Finding the pressure that gives TaBiSe2S2 (P3m1) a target lattice parameter a

We determine the pressure at which TaBiSe2S2 (P3m1) has a lattice parameter a of 3.441 Å. The tolerance is 0.003 Å. Calculations use PBE+D3(BJ) as implemented in VASP 6.6.1. Calculations are available only at 0, 1.5, 3 and 4.5 GPa.

We begin with 0 GPa, which gives 3.488 Å. The result to date is too high. The next step follows from the fact that pressure usually shortens the lattice parameters. Setting 3 GPa gives 3.442 Å. With this result inside the tolerance, the search stops.